Finding a crystal with a wanted density of states near the Fermi level among crystals that contain barium

We searched 12 crystals that contain barium for a density of states near the Fermi level of 1.181 states/eV per atom within 0.030 states/eV per atom, calculating one candidate at a time with PBE in SIESTA 5.4.2. All crystal structures had been relaxed with PBEsol before these calculations. Known values of the mean atomic mass for the candidates:

```
candidate,mean atomic mass (u)
Ba2CoWO6 (Fm-3m),61.3
Ba2TiNbO6 (P4/mmm),51.1
Ba2MnFeO6 (P4/mmm),48.1
Ba2NiMoSe6 (Fm-3m),90.3
BaCo2As2 (I4/mmm),81.0
BaFe2P2 (I4/mmm),62.2
BaCaVO4 (I4mm),41.8
BaIr2P2 (I4/mmm),116.7
BaSrSi4 (I-4m2),56.2
BaSrV2O6 (Fm-3m),42.3
Ba2ZrTiTe6 (P-3m1),117.9
BaNbPt4 (F-43m),168.4
```

Earlier results for crystals that contain barium show that those with a higher mean atomic mass mostly have a higher density of states near the Fermi level, which guides the choice.

For BaCaVO4, the first candidate, the result is 0.362 states/eV per atom.

Below the target, hence BaNbPt4 next, whose mean atomic mass of 168.4 u is higher. Result: 1.183 states/eV per atom.

That is within tolerance. This crystal is the one looked for, and the search ends.